This section describes a search among 14 crystals that contain silver for a mean nearest-neighbour distance of 2.05 Å, within a tolerance of 0.04 Å. Each candidate was calculated in turn with rSCAN as implemented in VASP.

For all candidates, the mean atomic mass is already known. The values are given in the following table.

```
candidate   structure  mean atomic mass (u)
Ag6AsPS6           R3                  67.5
InAgO2           R-3m                  63.7
NbVAg2O6        Fm-3m                  45.6
Cu3Ag            Cmmm                  74.6
LiTaNbAgO6         R3                  48.5
Li2Cd4AgAu        R3m                  96.0
HfAg           P4/nmm                 143.2
Ag2O            Pn-3m                  77.2
Ag6BiPS6           R3                  77.1
Mg4Ag3Au        Im-3m                  77.2
Ag2Au       CdI2 type                 137.6
LaAg        CsCl type                 123.4
Al3AgSn            Cm                  61.5
MgAg2C2O6         R-3                  32.7
```

For crystals that contain silver, earlier results indicate that the mean nearest-neighbour distance is mostly larger where the mean atomic mass is higher. The choice of candidates follows this trend.

We started with MgAg2C2O6, which gives 1.56 Å. The value lies below the target. A crystal with a higher mean atomic mass is therefore next: Ag6AsPS6, whose mean atomic mass is 67.5 u. It gives 2.31 Å. The linear estimate based on the last two results is a mean atomic mass of about 55.4 u. We therefore calculated Al3AgSn, whose mean atomic mass of 61.5 u is the closest among those left, and obtained 2.80 Å. The rule of thumb fails for Al3AgSn, whose result lies further from the target. The mean atomic mass alone does not determine the outcome, so we proceed with further candidates. Since the result is too high, we moved to a lower mean atomic mass and calculated NbVAg2O6 (45.6 u), obtaining 2.06 Å. That matches the target of 2.05 Å, so this is the crystal sought, found after four runs.